Goal: find, among 11 crystals that contain selenium, a crystal whose minimum direct gap is 1.903 eV give or take 0.060 eV. Method: LDA, code: GPAW, one crystal per run. The atomic positions and cell shapes used here were obtained earlier with PBEsol.

We have the mean atomic mass for all candidates in hand. Here it is.

| candidate | structure | mean atomic mass (u) |
|---|---|---|
| Bi2SeO2 | I4/mmm | 105.79 |
| Cd2SeS | P3m1 | 83.96 |
| Mg3CdSeS3 | P3m1 | 45.06 |
| Cd5PbSe4S2 | Cm | 95.77 |
| LiBiTeSe | Pmn2_1 | 105.62 |
| Pb2TeSe | R-3m | 155.24 |
| CdPbSeS | R3m | 107.66 |
| NbCu3Se4 | P-43m | 74.93 |
| Be3CdSeS3 | P3m1 | 39.32 |
| Pb4Te2SeS | C2/m | 149.38 |
| GaInHgSe4 | Aem2 | 100.15 |

Earlier results tell us that for crystals that contain selenium, the minimum direct gap is mostly smaller when the mean atomic mass is higher. That guides the choice here.

For Cd5PbSe4S2, the first candidate, the minimum direct gap is 1.176 eV. The result is below the target. We move to a lower mean atomic mass and pick Mg3CdSeS3 (45.06 u), which gives 1.930 eV. That is close enough to 1.903 eV, and this crystal is the one we were after.